Search over strain along [110] under uniaxial stress for ZrHfTi2O8 (P422). Target minimum direct gap: 2.852 eV ± 0.008 eV. Method LDA, program SIESTA. Structures were relaxed beforehand with r2SCAN. Runs are possible only at -4.5, -3, -1.5 and 0 %.

The first calculation, at 0 %, returns 2.916 eV.

Too high on the first run, which already used an extreme setting. The search can only continue on the opposite side. -1.5 % gives 2.855 eV. Close enough to the target of 2.852 eV. Search finished.